### A search through crystals that contain indium for a given formation energy

Among 14 crystals that contain indium, the search looks for one whose formation energy comes to -0.2431 eV/atom, give or take 0.0600 eV/atom, calculating candidates one by one with r2SCAN in GPAW 26.7.0.

The following table gives the known mean atomic mass for every candidate.

```
candidate,structure,mean atomic mass (u)
In2PN,Pmn2_1,68.7
In4SbAsP2,P-4m2,89.7
MgAl2In2CdS8,Imm2,48.3
Ga2In3Sb5,Cm,109.3
AlGa6InSb8,F-43m,95.9
Y3InN4,C2/m,54.7
InNiAgAu,F-43m,119.6
GaIn3,Cmmm,103.5
In2CuAu4Sn,Pmm2,150.0
In4NiCu7,P-3m1,80.2
Al8In2SbAs4P5,Cm,51.1
AlInAsP,P3m1,61.9
YAl3InN5,Imm2,35.5
Y3Sc2InN6,P2/m,46.3
```

Past results for crystals that contain indium suggest that a higher mean atomic mass mostly comes with a higher formation energy. The search leans on that tendency when picking candidates. For InNiAgAu, the first crystal tried, the result is -0.0017 eV/atom. Being too high, the result points towards a lower mean atomic mass, so GaIn3 is tried next. Its mean atomic mass is 103.5 u, and it yields 0.0598 eV/atom. Against expectation, GaIn3 takes the value away from the target. The mean atomic mass alone cannot decide the matter, and the search goes on. Being too high, the result points towards a lower mean atomic mass, so In4SbAsP2 is tried next. Its mean atomic mass is 89.7 u, and it yields -0.3205 eV/atom. Following a straight line through the last two points leads to a mean atomic mass of about 92.5 u. The best match left is AlGa6InSb8, with 95.9 u, and the calculation returns -0.2392 eV/atom. This is within the tolerance of the target value, so this crystal is the answer.